Which of these 11 crystals of 5 elements has a band gap of 0.940 eV, within 0.100 eV? To find out, I calculate the band gap for one candidate at a time with PBEsol+D3(BJ) in GPAW. I should mention that the geometries were relaxed with PBE before these calculations were done. Below, each candidate is listed with its mean atomic mass, which was known beforehand.

| candidate | structure | mean atomic mass (u) |
|---|---|---|
| AlGa2In2SbAs4 | Cm | 82 |
| Mg3Zn3Hg2Se4S4 | P1 | 70 |
| Al3GaIn4Sb4As4 | R3m | 87 |
| AlGa3In4Sb4As4 | R3m | 93 |
| MgZnSiGeO6 | R3 | 29 |
| BaNaGaIn2P4 | P-42m | 65 |
| Ca3Zn6BiAs3P2 | P31m | 67 |
| Li8H6BrClO6 | Pm | 12 |
| Al2Ga4AsP2N3 | C2 | 43 |
| Cu2AuAsSe3S | Cm | 83 |
| Cs2AgAuI3Cl3 | Fmm2 | 106 |

What helps here is that, for crystals of 5 elements, earlier results show a higher mean atomic mass mostly going with a smaller band gap. I picked candidates on that basis.

1. Starting with Al3GaIn4Sb4As4, the result was 0.000 eV.
2. That is too low, so the next candidate has a lower mean atomic mass: Mg3Zn3Hg2Se4S4, with 70 u. It gave 1.026 eV.

That matches the target of 0.940 eV within the tolerance, so this is the crystal I was looking for. It took two runs to find it.